**Adjusting biaxial strain in the (010) plane to reach a specified mean nearest-neighbour distance in MgZn2O3 (Cm)**

Which biaxial strain in the (010) plane gives MgZn2O3 (Cm) a mean nearest-neighbour distance of 1.962 Å, to within 0.001 Å? This is determined by calculations with rigid-ion Morse in LAMMPS. Only the settings -1, 0, +1 and +2 % are available for runs.

The search begins at 0 %, which gives 1.965 Å.

The result so far is too high, and stretching a crystal usually moves its atoms apart. This points to -1 %. Result: 1.962 Å. This is within the tolerance, and the search ends after two runs.